Target: Fermi velocity of ScAl (CsCl type) equal to 4.361 ×10⁵ m/s, tolerance 0.007 ×10⁵ m/s. Variable: biaxial strain in the (001) plane. Method: optB88-vdW. Program: CP2K. Runs are available only at the following settings: -1.5, -1, -0.5 and 0 %.

The first run is made at 0 % and gives 4.383 ×10⁵ m/s. The first run used a setting at one end of the available range and gave a value above the target. Only settings on one side remain. The next run uses −0.5 % and gives 4.380 ×10⁵ m/s. The last step went in the right direction but not far enough. The next run is at −1 %, further on, and gives 4.343 ×10⁵ m/s. The search ends without a setting that satisfies the tolerance. Adjacent settings −1 % and −0.5 % bracket the target of 4.361 ×10⁵ m/s, but both miss it by more than the tolerance. −1 % comes closest, with 4.343 ×10⁵ m/s. By linear interpolation, the target would be reached at about −0.76 %.

The table records each run in the sequence in which it was performed.

```
strain (%),mean Fermi velocity (×10⁵ m/s)
0,4.383
-0.5,4.380
-1,4.343
```